# Which strain along [0001] under uniaxial stress gives VFeC (P3m1) the maximum atomic spin moment we want

Goal: find the strain along [0001] under uniaxial stress at which the maximum atomic spin moment of VFeC (P3m1) is 0.858 μB, give or take 0.006 μB. The calculations are done with PBEsol in Quantum ESPRESSO. Only a fixed set of settings is available for runs, namely -0.8, 0, +0.8 and +1.6 %.

At +1.6 %, the first calculation gives 0.981 μB. The first run already used the setting at one end of the range, and the result came out too high. That leaves only the settings on one side, so the next run uses 0 %, which gives 0.914 μB.

From a straight line through the last two points, the target should be at roughly -1.34 %. At -0.8 %, the nearest setting, we get 0.862 μB. That lands within the tolerance, so we are done after three runs.